### How we picked a crystal by its formation energy from crystals that contain ruthenium

We had 9 crystals that contain ruthenium and wanted one with a formation energy of -0.52 eV/atom, give or take 0.08 eV/atom. Each candidate took its own PBE calculation in VASP, one after the other. The table below gave the mean nearest-neighbour distance for every candidate, taken from earlier calculations.

<table>
<tr><th>candidate</th><th>structure</th><th>mean nearest-neighbour distance (Å)</th></tr>
<tr><td>KScRu2O6</td><td>Amm2</td><td>2.0384</td></tr>
<tr><td>CoPtRuSi6</td><td>I4mm</td><td>2.3844</td></tr>
<tr><td>La2RuBiO6</td><td>R3</td><td>2.1741</td></tr>
<tr><td>Sr2HfRuO6</td><td>I4/m</td><td>2.1376</td></tr>
<tr><td>IrRu3</td><td>P-6m2</td><td>2.6576</td></tr>
<tr><td>CoRu</td><td>P-3m1</td><td>2.5116</td></tr>
<tr><td>KLaRu2Se6</td><td>P4/mmm</td><td>2.6530</td></tr>
<tr><td>Ni7RuSi4</td><td>P-3m1</td><td>2.3436</td></tr>
<tr><td>CaHfRu2O6</td><td>R32</td><td>2.0398</td></tr>
</table>

Earlier results for crystals that contain ruthenium showed that those with a larger mean nearest-neighbour distance mostly had a higher formation energy. We used that to guide the choice.

We started with La2RuBiO6, which gave -2.13 eV/atom.

Since the result was below the target, we moved to a larger mean nearest-neighbour distance and took CoRu (2.5116 Å), which gave 0.11 eV/atom.

Going by a straight line through the two latest results, we wanted a mean nearest-neighbour distance near 2.4167 Å. That pointed to CoPtRuSi6, with 2.3844 Å, which gave -0.40 eV/atom.

Joining the last two results with a straight line, we put the target at a mean nearest-neighbour distance of roughly 2.3545 Å. We took Ni7RuSi4, the closest one left at 2.3436 Å, and got -0.50 eV/atom.

That result met the target, and we were done after four runs.